Using VASP 6.6.1 with LAK, we look for the biaxial strain in the (0001) plane at which the in-plane stress of SiC (wurtzite) comes to 8.6 GPa, to within 0.9 GPa. Runs are possible only at -1.5, -0.75, +0.75 and +1.5 %.

A first calculation at -0.75 % returns -4.9 GPa. So far the result is too low. Because more stretching needs more tensile stress, the search turns to +0.75 %. The run there gives 4.6 GPa. From the last two results, a straight line suggests roughly +1.38 %. The nearest choice is +1.5 %, which gives 8.8 GPa. The target of 8.6 GPa is met within the tolerance, and the search is complete after three runs.